The aim is to find the pressure at which Lu2BiN (P4/nmm) has a lattice parameter c of 8.764 Å, to within 0.020 Å. The runs use PET-OMat-S in UPET. Only the settings 0, 2, 4 and 8 GPa are available, so the search is limited to these values.

Run one is at 0 GPa. It gives 8.909 Å. Because pressure usually shortens the lattice parameters and the current value is too high, the next setting to try is 2 GPa. This yields 8.812 Å. The step helped but was too small. A run further along, at 4 GPa, gives 8.730 Å. Between the neighbouring settings 2 GPa and 4 GPa lies the target of 8.764 Å, and neither result is within the tolerance. The nearest is 4 GPa, at 8.730 Å. Linear interpolation between the two results places the target at roughly 3.2 GPa.

For reference, here are all the runs from this search, in the order they were carried out:

```
pressure (GPa),c (Å)
0,8.909
2,8.812
4,8.730
```